Find which of 13 crystals that contain arsenic has a density within 0.070 g/cm³ of 5.835 g/cm³. Each candidate is calculated in turn, using PET-OMat-S+D3(BJ) in UPET. Known values of mean atomic mass for the candidates:

```
candidate            mean atomic mass (u)
Al6GaAs7 (I-4m2)                    54.00
Mg4ZnCdAs4 (Pm)                     57.47
BAs (wurtzite)                      42.87
BiAsS2I2 (Pmc2_1)                  100.30
AlInAs2 (P-4m2)                     72.91
AlGaIn2As4 (P-4m2)                  78.25
Ga2InAs3 (P3m1)                     79.84
Ga5As4P (Cm)                        67.93
In12BiSb2As3P6 (P1)                 93.37
In2CuAsTe2 (I-4m2)                 103.88
Ga3SbAs2 (I-4m2)                    80.13
AlGa3AsP3 (R3m)                     50.50
GaAl3As4 (P-43m)                    56.29
```

We are guided by earlier results for crystals that contain arsenic: where the mean atomic mass is higher, the density is mostly higher as well.

Candidate 1 is In12BiSb2As3P6, with a density of 5.387 g/cm³. Below target, so the next candidate has a higher mean atomic mass. This is In2CuAsTe2, at 103.88 u, giving 5.870 g/cm³. This crystal therefore meets the requirement, which ends the search.